### Finding the biaxial strain in the (0001) plane that gives RbYS2 (R-3m) the band gap I want

The aim is to locate the biaxial strain in the (0001) plane for which the band gap of RbYS2 (R-3m) comes to 3.458 eV within 0.009 eV, using mBJ in VASP. These calculations start from structures that had already been relaxed with PBEsol. Keep in mind that the available settings are limited to -0.8, 0, +0.8 and +1.6 %.

At 0 %, the first result is 3.353 eV. This falls short of the target, but one point alone does not tell the direction, so the next run is at +1.6 %. It gives 3.461 eV. That meets the target within the tolerance, so we can stop here.